Using PBE in Quantum ESPRESSO, we searched for the thickness of a film with (001) faces that brings the electron affinity of PbF2 (Pnma) to 2.20 eV, with a tolerance of 0.01 eV. The calculations could only be carried out at 3.9, 7.8, 11.7 and 15.7 Å, so the answer has to be read from these settings.

At 11.7 Å, the first calculation returned 2.15 eV.

That was lower than wanted, but one run could not show which way to go, so we probed at 7.8 Å as well and found 2.20 eV.

The target of 2.20 eV is therefore met at 7.8 Å, where the value is 2.20 eV, and two runs were needed to get there.